Which of 9 films with (001) faces that contain oxygen has a net spin moment per atom of 0.63 μB, within 0.05 μB? To answer this, the candidates are calculated one at a time with LDA in SIESTA. Before these calculations, the structures were relaxed with PBEsol. The table below lists the density of states near the Fermi level of each candidate. These values come from earlier calculations.

```
candidate     crystal structure                     film  DOS within 0.2 eV of the Fermi level (states/eV per atom)
SrCaVO4(001)                  –  13 Å, Ca at the surface                                                      0.402
MnCo2O3(001)                  –  12 Å, Mn at the surface                                                      1.382
CoO(001)                      –  12 Å, Co at the surface                                                      1.750
BaSrVO4(001)                  –  13 Å, Ba at the surface                                                      0.324
SrNiO2(001)                Cmcm                    5.6 Å                                                      0.807
MgCo2O3(001)                  –  12 Å, Mg at the surface                                                      1.224
VO2(001)                 rutile                    4.2 Å                                                      0.395
SrVPbO4(001)                  –  13 Å, Pb at the surface                                                      0.395
Sr2VO4(001)                   –  13 Å, Sr at the surface                                                      0.357
```

The choice is guided by earlier results. For films with (001) faces that contain oxygen, those with a higher density of states near the Fermi level mostly show a larger net spin moment per atom. The first calculation is for Sr2VO4(001). Its net spin moment per atom is 0.11 μB. This lies below the target. A crystal with a higher density of states near the Fermi level is tried next: SrNiO2(001), at 0.807 states/eV per atom. The result is 0.17 μB. The result is too low. The next candidate is MgCo2O3(001), with a higher density of states near the Fermi level of 1.224 states/eV per atom. It gives 0.96 μB. No crystal met the target. The search rule and the computed values together suggest a density of states near the Fermi level of 0.807 states/eV per atom to 1.224 states/eV per atom. Every untried candidate lies outside this range. In total, three runs were made. The closest result was 0.96 μB, obtained for MgCo2O3(001).